## Searching crystals of space group P4/mmm for a wanted formation energy

To find which of 12 crystals of space group P4/mmm comes within 0.1000 eV/atom of a formation energy of −2.7068 eV/atom, I ran PBE in VASP for one candidate at a time.

Below is the mean atomic mass of each candidate, which is already known.

```
candidate	mean atomic mass (u)
Ca2ZnCdS4	48.27
FePd	81.13
Cs4RbBr2F3	83.39
Ta2Nb2CN3	75.22
TiGa	58.80
Y2TiMnO6	37.66
InAgSe2	95.16
Ce3TiO8	49.68
In2Pt8P	165.57
Sr2TaAlO6	47.92
TaSnPb2O6	81.01
Ba2TiCrO6	47.05
```

For crystals of space group P4/mmm, earlier results show a higher formation energy mostly in those with a higher mean atomic mass. The search follows this.

The search begins with TiGa, whose formation energy is −0.4658 eV/atom. The result is above the target, so I took Y2TiMnO6, with a lower mean atomic mass of 37.66 u. It gives −2.7103 eV/atom. This is the crystal I was looking for, so the search ends here.